To find the biaxial strain in the (001) plane for which the mean nearest-neighbour distance of ZrO2 (P4_2/nmc) equals 2.076 Å within 0.002 Å, we run a series of PBE calculations in SIESTA 5.4.2. The calculations are limited to a fixed set of settings, namely -3.6, -2.4, -1.2 and 0 %.

At 0 %, the starting point, the result is 2.088 Å.
So far the value is too high. Since stretching a crystal usually moves its atoms apart, the next run moves to the side that this points to, with −2.4 %, and gives 2.063 Å.
From a linear estimate based on the last two runs, the target lies at about −1.2 %. Running at −1.2 %, the nearest available setting, yields 2.075 Å.
With the result inside the tolerance around the target of 2.076 Å, the search is complete.